The task is to find the biaxial strain in the (0001) plane at which Mg5Zn3O8 (R3m) has a volume per atom of 9.15 Å³, within 0.01 Å³. I use rigid-ion Morse in LAMMPS 22 Jul 2025 for the calculations. Keep in mind that the calculations cover just -2.25, -1.5, -0.75 and 0 %. Values in between were not computed.

I start at 0 % and get 9.35 Å³. The value so far is too high. Since stretching a crystal usually gives it more volume, I know which side to search on, and I try −1.5 % next. It gives 9.15 Å³. Close enough: the search finishes here, after two runs in total.